### Setting the density of TiSiGe (C2/c) by varying the biaxial strain in the (001) plane

We determine the biaxial strain in the (001) plane at which TiSiGe (C2/c) has a density of 5.52 g/cm³. The tolerance is 0.02 g/cm³. Calculations use PBEsol as implemented in GPAW 26.7.0. Calculations are available only at -1.6, -0.8, 0, +0.8 and +1.6 %.

At 0 %, the first calculation yields 5.60 g/cm³. The current result is too high. It is known that stretching a crystal usually lowers its density. This points to +1.6 %, which yields 5.45 g/cm³. The last two runs define a straight line. This line meets the target at about +0.85 %. We use +0.8 %, the nearest available setting, and obtain 5.53 g/cm³. The search is complete after three runs, as this result lies within the tolerance.